Calculations at the PBE+D3(BJ) level with VASP 6.6.1 were used to find the biaxial strain in the (001) plane for which the mean nearest-neighbour distance of In2SbAsTe5Se (Pm) equals 2.8805 Å to within 0.0020 Å. The available settings are restricted to -2, -1, 0, +1 and +2 %.

A value of 2.8899 Å resulted from the initial run at 0 %.

The value obtained so far was too high. Since stretching a crystal usually moves its atoms apart, the search moved to -1 %, which gave 2.8796 Å.

The target of 2.8805 Å is thus met within the tolerance, and the search was concluded after two runs.